The aim is to find, among 11 crystals that contain strontium, a crystal whose Debye temperature is 154 K within 10 K. We calculate one candidate after another, using PBEsol in VASP.

For every candidate we already know the mean atomic mass, given in the following table.

```
candidate           mean atomic mass (u)
SrGa3Pt (I4mm)                     98.37
SrPb3Te4 (Pm-3m)                  152.45
Ba3SrLi4P4 (C2/m)                  54.27
SrCaTi2O6 (P4/mmm)                 31.94
SrHCl (P4/nmm)                     41.36
Sr2TeSe (P4/mmm)                   95.45
K2SrNb2O7 (I4/mmm)                 38.64
SrO (zinc blende)                  51.81
Sr3CaO4 (Pm-3m)                    45.87
Sr2CaBi2 (P-3m1)                  126.66
Sr3Ga3Si2GeH3 (R3)                 50.32
```

Previous results for crystals that contain strontium point to a simple trend, in which those with a higher mean atomic mass mostly have a lower Debye temperature. The choice of candidates follows this trend. The first candidate is Sr3CaO4, and its Debye temperature comes out as 479 K. The result is above the target, so we pick a crystal with a higher mean atomic mass. SrGa3Pt, at 98.37 u, gives 244 K. Drawing a straight line through the last two points, we expect the target at a mean atomic mass of roughly 118.48 u. Sr2CaBi2, with 126.66 u, is nearest among those left. Its result is 152 K. With this result inside the tolerance, the search has found its crystal after three runs.